Finding the biaxial strain in the (10-10) plane at which BN (wurtzite) reaches a wanted density

We look for the biaxial strain in the (10-10) plane at which BN (wurtzite) has a density of 3.46 g/cm³ (to within 0.01 g/cm³), using PBE in GPAW 26.7.0. Runs can be performed at -3.6, -2.4, -1.2 and 0 %, but not at any intermediate setting.

At -3.6 %, the first result is 3.69 g/cm³. The value we have is too high, and stretching a crystal usually lowers its density. This places the next run at -1.2 %, which returns 3.53 g/cm³. Fitting a straight line to the last two runs gives about -0.2 %. Running at 0 %, the nearest setting, yields 3.46 g/cm³. This lies within the tolerance, which completes the search.